We want the volume per atom of NaF (rock salt) to equal 11.9 Å³, within 0.1 Å³. The setting we vary is the isotropic strain. Each run is a PBE calculation in the unnamed plane-wave code. Keep in mind that only a few settings are available. They are -3, -2, -1.5, -1, -0.5, 0, +0.5, +1, +1.5, +2.5 and +3 %.

Let us start with 0 %. The result is 13.0 Å³. The current value is too high. Here the physics helps, since a stretched lattice has more volume per atom. The next setting is therefore −2 %. It gives 12.2 Å³.

Let us use a straight line through the last two results. It suggests about −2.75 %. The closest setting we can run is −3 %. The result there is 11.8 Å³. This value lies within the tolerance. The search ends after three runs.